Which shear strain between [100] and [010] brings the band gap of Si11Ge (C2) to 0.404 eV, within 0.008 eV? Calculations with LDA in VASP can answer this. Calculations can only be run at the following settings: 0, +0.75, +1.5 and +2.25 %.

At 0 %, the calculation gives 0.441 eV.

Since the starting point was an extreme setting and the result was too high, the search can only move in one direction. The next candidate is +0.75 %, and it yields 0.408 eV. This meets the target within the tolerance. The search is complete after two runs.